# Searching crystals of space group Cm for a chosen minimum optical phonon frequency

Among 15 crystals of space group Cm, one was sought with a minimum optical phonon frequency of 148.81 cm⁻¹, within 5.00 cm⁻¹. The PBEsol calculations, run in the unnamed code, took one candidate at a time.

Earlier calculations had already given the bulk modulus of each candidate, as listed below.

| candidate | bulk modulus (GPa) |
|---|---|
| Ti3SeS2 | 147 |
| CdCu2SiSeO3 | 107 |
| Al3SbAsP | 69 |
| Al3Ga5As4P4 | 78 |
| YSc2AlN4 | 184 |
| GaSb3P4 | 38 |
| MgZnO2 | 131 |
| AlB5As2P4 | 138 |
| CdCu2SnSe3S | 65 |
| Sc2NbSbO8 | 157 |
| AlGa3Sb2As2 | 60 |
| Cu2HgSiTeSeS2 | 69 |
| ZrHf2Pb3O9 | 136 |
| AlGaIn2AsP3 | 72 |
| Si7Ge4C | 92 |

For crystals of space group Cm, earlier results suggested that a higher bulk modulus usually meant a higher minimum optical phonon frequency, so the search followed that lead.

1. Al3SbAsP was calculated first. Its minimum optical phonon frequency came to 73.52 cm⁻¹.
2. Too low, and the search moved to a higher bulk modulus, choosing AlB5As2P4 (138 GPa), which gave 145.90 cm⁻¹.

That was close enough to 148.81 cm⁻¹, so this crystal was the one the search had been looking for. It took two runs.